# Finding the strain along [001] under uniaxial stress that gives Mn2FeGe (Ama2) a chosen volume per atom

We want the strain along [001] under uniaxial stress at which Mn2FeGe (Ama2) has a volume per atom of 11.775 Å³, within 0.010 Å³. To find it, runs are made with PBE in VASP 6.6.1. A run may be requested at -4.5, -3, -1.5 and 0 %, but not at any other setting.

A first calculation at -1.5 % yields 11.856 Å³.

The current value is too high. It is known that stretching a crystal usually gives it more volume, so the appropriate next step is -3 %, for which the value is 11.770 Å³.

The value lies inside the tolerance, so the search finishes with two runs.